Which of the crystals that contain caesium has the wanted maximum zone-centre phonon frequency without LO shift

Target: a maximum zone-centre phonon frequency without LO shift of 525 cm⁻¹, within 10 cm⁻¹, among 14 crystals that contain caesium. Candidates are computed in turn with PBEsol in VASP. Earlier calculations already provide the volumes per atom of the candidates, shown here:

| candidate | volume per atom (Å³) |
|---|---|
| CsCdSb (P4/nmm) | 35.36 |
| CsNaPb2Br6 (P4/mmm) | 40.25 |
| CsInCl2 (Cmcm) | 34.11 |
| Cs2TiCl6 (Fm-3m) | 29.28 |
| CsY2AsC (P4mm) | 33.61 |
| CsScSe2 (R-3m) | 28.18 |
| Cs3TeF (Pm-3m) | 38.21 |
| Cs2LiBiI6 (P4/mmm) | 44.22 |
| CsTiCuN2 (P-4m2) | 17.32 |
| CsNaGeF6 (F-43m) | 16.96 |
| Cs2NaScI6 (Fm-3m) | 41.63 |
| CsAgCl2 (P4/nmm) | 30.01 |
| Cs3Sb2Cl9 (P321) | 32.49 |
| Cs2HgSe2 (Pbam) | 39.89 |

Since a larger volume per atom has mostly meant a lower maximum zone-centre phonon frequency without LO shift for crystals that contain caesium in earlier results, the next candidate is picked by its volume per atom.

The search starts with CsCdSb, which gives 138 cm⁻¹. Since the result falls short of the target, the next candidate is chosen with a smaller volume per atom. This is CsNaGeF6, with a volume per atom of 16.96 Å³, and its calculation yields 574 cm⁻¹. From the last two results, a straight line points to a volume per atom near 19.03 Å³. CsTiCuN2 is nearest among those left, with 17.32 Å³, and gives 529 cm⁻¹. With this result the search has found its crystal, after three runs.